We want to find the biaxial strain in the (0001) plane at which the maximum atomic spin moment of Fe3CoNiPt (P3m1) comes to 2.29 μB, to within 0.01 μB, using LDA calculations in VASP 6.6.1. The available settings are -2.25, -1.5, -0.75 and 0 %, and any answer must come from this list.

A first run at 0 % yields 2.43 μB. The first run already used the setting at the end of the range, and its value came out too high. Only settings on one side remain, so the next run used -0.75 %, which gave 2.38 μB. Drawing a straight line through the last two results puts the target at roughly -2.10 %. The next run was therefore at -2.25 %, the nearest available setting, and gives 2.29 μB. The run at -2.25 %, giving 2.29 μB, meets the target of 2.29 μB. It took three runs.